## On the biaxial strain in the (001) plane required for a given strain normal to the plane of TiN (rock salt)

At what biaxial strain in the (001) plane does the strain normal to the plane of TiN (rock salt) reach -0.4 %, to within 0.1 %? This question is addressed here by calculations with PBE in GPAW. The set of settings at which calculations were possible is limited to -2, -1, +1 and +2 %.

The search begins at +2 %, where the value obtained is -0.8 %.

The value obtained so far is too low. Since a crystal that is stretched in a plane usually gets thinner across it, the next run uses +1 %, which gives -0.4 %.

This lies within the tolerance around the target of -0.4 %, and the search ends after two runs.